For InAlN2 (P3m1), we search for the biaxial strain in the (0001) plane that brings the density to 5.246 g/cm³, within 0.020 g/cm³. Each run uses PET-OMat-S in UPET. The available runs use -2, -1, 0, +1 and +2 %, and nothing lies in between.

The search begins at 0 %, which gives 5.321 g/cm³.

At this point the value is too high. The next run uses +2 %, because stretching a crystal usually lowers its density, and it gives 5.168 g/cm³.

The last two runs, joined by a straight line, point to about +1.0 %. At +1 %, the nearest available setting, we find 5.242 g/cm³.

That is close enough to the target of 5.246 g/cm³, and the search ends here.